We have 10 films with (110) faces that contain fluorine. We want one with an ionisation energy of 5.885 eV, give or take 0.200 eV. Each candidate is calculated separately with HSE06@PBE in GPAW. The structures used here were not relaxed with the same method. They were relaxed beforehand with PBEsol.

Before we start, let us look at what is known. Earlier calculations provide the band gap of each candidate. The table lists them.

| candidate | crystal structure | film | band gap (eV) |
|---|---|---|---|
| Na2HF(110) | P4/mmm | 7.0 Å | 4.60 |
| Na4H3F(110) | P4/mmm | 11.8 Å | 4.30 |
| HfNF(110) | half-Heusler | 12.7 Å | 4.32 |
| Cs2SiF6(110) | Fm-3m | 6.3 Å | 8.52 |
| CsF(110) | rock salt | 10.5 Å | 6.13 |
| SrCaF4(110) | – | 8 Å, Ca at the surface | 7.65 |
| Cs2InAgF6(110) | Fm-3m | 6.4 Å | 4.46 |
| LiF(110) | rock salt | 21.3 Å | 8.06 |
| ZnF2(110) | rutile | 10.0 Å | 5.51 |
| KF(110) | rock salt | 5.6 Å | 6.38 |

Earlier results for films with (110) faces that contain fluorine show a trend. Those with a larger band gap mostly have a higher ionisation energy. We use this to guide our choice. First we calculate CsF(110). The result is 6.815 eV. The value lies above the target. The next candidate should have a smaller band gap. ZnF2(110) has 5.51 eV, and it gives 10.088 eV. With ZnF2(110), we got further from the target. The rule of thumb did not work here. Other things besides the band gap matter. The search goes on. A value that is too high calls for a smaller band gap, so Na4H3F(110), whose band gap is 4.30 eV, is calculated next, giving 5.057 eV. A straight line through the last two results puts the target at a band gap of about 4.50 eV. Of the remaining candidates, Cs2InAgF6(110) comes nearest (4.46 eV), and it gives 7.761 eV. This result is too high. So we pick a crystal with a smaller band gap. We choose HfNF(110), whose band gap is 4.32 eV. It gives 5.770 eV. Here we have found the crystal we were looking for. No more candidates need checking.